# Selection of crystals that contain sulfur by volume per atom

Among 15 crystals that contain sulfur, one with a volume per atom of 19.63 Å³, within 0.60 Å³, was sought. Candidates were calculated one after another with WC, using Quantum ESPRESSO.

The following table gives the known mean atomic mass of each candidate.

```
candidate     structure  mean atomic mass (u)
SnSO              P2_13                    56
Na2S           P6_3/mmc                    26
CdZnS2           Pmn2_1                    60
MgPbSeS            P3m1                    86
Al2S3              R-3c                    30
CoPdSO              R3m                    53
SnS2              I-42d                    61
CdS           rock salt                    72
CuCSN            P6_3mc                    30
Cd2TeS            P-4m2                    96
ZnS         zinc blende                    49
ZrSO       half-Heusler                    46
Hg3TeS2            P3m1                   132
MgZnSeS            P3m1                    50
Zr2SN2            P-3m1                    49
```

The choice of candidates followed earlier results for crystals that contain sulfur, in which a higher mean atomic mass mostly came with a larger volume per atom.

1. For the first candidate, CuCSN, the result was 16.61 Å³.
2. To raise the value, ZrSO was calculated next, its mean atomic mass being 46 u and thus higher. The result was 15.68 Å³.
3. For ZrSO, the result departed from the target in spite of its mean atomic mass, so the rule of thumb did not fully hold. Since the value fell short of the target, the next candidate was SnS2, with a higher mean atomic mass of 61 u. Its result was 27.46 Å³.
4. Taking a linear estimate through the two latest results, the target corresponded to a mean atomic mass of about 51 u. MgZnSeS came nearest with 50 u and gave 22.44 Å³.
5. Too high. The search moved to a lower mean atomic mass and chose ZnS, at 49 u, which gave 19.31 Å³.

The crystal therefore met the requirement, and the search stopped here.